Screening crystals of space group Pm by minimum direct gap

MS2 calculations in GPAW are run on 14 crystals of space group Pm, one at a time, until one shows a minimum direct gap of 2.02 eV within 0.06 eV. Structure relaxation had been done beforehand with PBEsol.

The table lists the known mean atomic mass of every candidate.

```json
[
  {"candidate": "AlGa7Sb2As6", "mean atomic mass (u)": 75.51},
  {"candidate": "Zn2CdSnO4", "mean atomic mass (u)": 53.23},
  {"candidate": "Al2GaInSbAsP2", "mean atomic mass (u)": 62.14},
  {"candidate": "ScInN2", "mean atomic mass (u)": 46.95},
  {"candidate": "AlGa7Sb2P6", "mean atomic mass (u)": 59.03},
  {"candidate": "Al2Ga2PN3", "mean atomic mass (u)": 33.30},
  {"candidate": "Al8As5P3", "mean atomic mass (u)": 42.71},
  {"candidate": "Ga5InAs3P3", "mean atomic mass (u)": 65.09},
  {"candidate": "In2AsP", "mean atomic mass (u)": 83.88},
  {"candidate": "MgZn2CdO4", "mean atomic mass (u)": 41.43},
  {"candidate": "InAlN2", "mean atomic mass (u)": 42.45},
  {"candidate": "Ga2In2As3P", "mean atomic mass (u)": 78.10},
  {"candidate": "Al4SbAs2P", "mean atomic mass (u)": 51.31},
  {"candidate": "Al2B2PN3", "mean atomic mass (u)": 18.57}
]
```

In earlier results on crystals of space group Pm, the minimum direct gap was mostly smaller for those with a higher mean atomic mass. This trend guides the choice.

For AlGa7Sb2As6, the first candidate, the calculated minimum direct gap is 0.15 eV. Since the value falls short of the target, we pick Al2B2PN3, with a lower mean atomic mass of 18.57 u. Its result is 1.97 eV. This crystal is the one that was looked for, so the search ends after two runs.